We looked for the biaxial strain in the (110) plane that brings the in-plane stress of PdSe2 (Pa-3) to 1.83 GPa, with a tolerance of 0.20 GPa, using PBEsol in SIESTA. Only the settings -1.5, -0.75, +0.75 and +1.5 % were possible for the runs.

At +0.75 %, the result is 0.87 GPa.
Our current value is too low. From physics we expect that more stretching needs more tensile stress. Following that, we chose +1.5 %, and it gave 1.74 GPa.
That is within the tolerance, so the search stops here.